## Finding the biaxial strain in the (0001) plane that gives AlInAs2 (R3m) a set in-plane stress

At which biaxial strain in the (0001) plane does the in-plane stress of AlInAs2 (R3m) reach −1.774 GPa, within 0.300 GPa? r2SCAN calculations in VASP answer this. Only -2.4, -1.2, +1.2 and +2.4 % are available as settings for the runs.

Starting point: +2.4 %, giving 3.179 GPa. The value so far is too high. Since more stretching needs more tensile stress, the next setting is −1.2 %, which gives −1.765 GPa. That meets the target −1.774 GPa within the tolerance. Search complete after two runs.